The question is at which strain along [0001] under uniaxial stress the volume per atom of TiFe2 (P6_3/mmc) reaches 13.343 Å³, within 0.010 Å³. I answered it with EAM calculations in LAMMPS. Runs are restricted to the following settings: 0, +1.2, +2.4 and +3.6 %.

At 0 %, the first calculation gives 13.268 Å³.

So far the value is too low. The next setting follows from the fact that stretching a crystal usually gives it more volume, which points to +2.4 %. Its result is 13.409 Å³.

A straight line through the last two runs reaches the target at about +1.3 %. The nearest available setting is +1.2 %, which gives 13.339 Å³.

The value is acceptably close to 13.343 Å³, so no further runs are needed.